### Lattice parameter a of Ba2N (R-3m) as a function of pressure

This section determines, by PBE calculations in GPAW 26.7.0, the pressure for which the lattice parameter a of Ba2N (R-3m) is 3.95 Å, within 0.01 Å. Results may be obtained at 0, 0.5, 1 and 2 GPa, but not at intermediate or other settings.

Starting at 0 GPa, the calculation gives 4.05 Å. At this stage the result was too high. It is known that pressure usually shortens the lattice parameters. Accordingly, the search moved to 0.5 GPa, where the calculated value was 4.02 Å.

A linear estimate from the last two runs places the target near 1.67 GPa. The closest available setting is 2 GPa, which gives 3.95 Å. This satisfies the tolerance. In total the search comprised three runs.